Here we search 16 crystals of three elements for an extinction coefficient at 589 nm of 2.897, to within 0.100. Each candidate is calculated in turn with PBEsol, using GPAW. The table below shows each candidate's band gap, as found in earlier calculations.

```json
[
  {"candidate": "KNbO3 (R3m)", "band gap (eV)": 2.34},
  {"candidate": "GeSiO3 (cubic perovskite)", "band gap (eV)": 2.38},
  {"candidate": "AlInTe2 (Pnma)", "band gap (eV)": 0.00},
  {"candidate": "Ba3PdO4 (I4/mmm)", "band gap (eV)": 2.04},
  {"candidate": "KTaO3 (cubic perovskite)", "band gap (eV)": 2.08},
  {"candidate": "Mg2HgAs2 (P3m1)", "band gap (eV)": 0.00},
  {"candidate": "InCuSe2 (P-4m2)", "band gap (eV)": 0.00},
  {"candidate": "Ta3NbAl12 (Im-3m)", "band gap (eV)": 0.00},
  {"candidate": "NaCdF3 (cubic perovskite)", "band gap (eV)": 2.41},
  {"candidate": "TiNiO3 (R-3)", "band gap (eV)": 0.80},
  {"candidate": "ZnWSe4 (Pnc2)", "band gap (eV)": 0.00},
  {"candidate": "GeSnO4 (I-4)", "band gap (eV)": 2.80},
  {"candidate": "CuAsN2 (P1)", "band gap (eV)": 0.00},
  {"candidate": "InAgSe2 (I-42d)", "band gap (eV)": 0.00},
  {"candidate": "SiPb6O8 (F-43m)", "band gap (eV)": 2.09},
  {"candidate": "Mg3Cd5Si4 (P-43m)", "band gap (eV)": 0.00}
]
```

Earlier results for crystals of three elements show that those with a larger band gap mostly have a lower extinction coefficient at 589 nm, which helps guide the choice.

The first candidate is GeSiO3, with an extinction coefficient at 589 nm of 0.000. Below target. Next is AlInTe2, chosen for its smaller band gap (0.00 eV), and it gives 2.846. This crystal meets the target, so the search is done.